Using LDA in VASP 6.6.1, we searched for the biaxial strain in the (100) plane at which Sr2MnCoO6 (P4/mmm) has a volume per atom of 10.25 Å³, within 0.01 Å³. Only -2.4, -1.6, -0.8 and 0 % are available as settings for the runs.

Starting at 0 %, we obtain 10.42 Å³.
It is known that stretching a crystal usually gives it more volume. The result so far was too high, so the next setting was −1.6 %. This gave 10.25 Å³.
The result is close enough to 10.25 Å³, so no further runs were needed.